**Which of the crystals that contain hafnium meets a target elastic constant C11**

The aim is to find, among 12 crystals that contain hafnium, one with an elastic constant C11 of 368 GPa, give or take 10 GPa. Candidates are calculated one by one with PET-OMat-S in UPET.

Earlier calculations already give the mean nearest-neighbour distance of each candidate:

| candidate | mean nearest-neighbour distance (Å) |
|---|---|
| Li3Hf2Ir3B (R3m) | 2.23 |
| Hf2CoNiSi2 (R3m) | 2.49 |
| MgHfCu2O4 (P-6m2) | 2.06 |
| HfNb4C5 (R-3m) | 2.26 |
| HfO2 (rutile) | 2.10 |
| HfPdO3 (R-3) | 2.09 |
| MgHfAs2 (I-42d) | 2.61 |
| Hf2InS3 (P-3m1) | 2.73 |
| Hf2AlAsTe2 (P-4m2) | 2.83 |
| HfNb2O6 (P4_2/mnm) | 2.04 |
| HfTi3Nb2N6 (P4/mmm) | 2.14 |
| HfSi3C4 (P3m1) | 1.93 |

For crystals that contain hafnium, earlier data suggest the mean nearest-neighbour distance and the elastic constant C11 mostly move in opposite directions: a larger mean nearest-neighbour distance usually means a lower elastic constant C11. This steers the search. We start with Hf2AlAsTe2. Its elastic constant C11 comes out at 158 GPa. Below target. Next is Li3Hf2Ir3B, chosen for its smaller mean nearest-neighbour distance (2.23 Å), and it gives 281 GPa. The result is below the target. Moving to a smaller mean nearest-neighbour distance, we try HfNb2O6 (2.04 Å), which gives 304 GPa. Since the value falls short, we turn to HfSi3C4, with a smaller mean nearest-neighbour distance of 1.93 Å. The result is 365 GPa. After four runs, the answer is HfSi3C4, whose result of 365 GPa meets the target of 368 GPa.